## Determination of the biaxial strain in the (010) plane that yields a prescribed mean nearest-neighbour distance in Sr4IrRuO8 (C2/m)

The aim is a mean nearest-neighbour distance of 2.0979 Å for Sr4IrRuO8 (C2/m), with a tolerance of 0.0020 Å. The required biaxial strain in the (010) plane is located by a series of SevenNet-0 calculations in SevenNet. The settings considered here are restricted to -3, -2, -1 and 0 %.

The first run, at 0 %, yields 2.1361 Å. It is known that stretching a crystal usually moves its atoms apart. With the current value too high, the calculation was therefore repeated at −1 %, which yielded 2.1228 Å.

From a straight line through the two most recent results, the target is expected at about −2.9 %. The run is made at −3 %, the nearest available setting, and gives 2.0981 Å. The result is therefore sufficiently close to the target of 2.0979 Å, and no further runs were needed.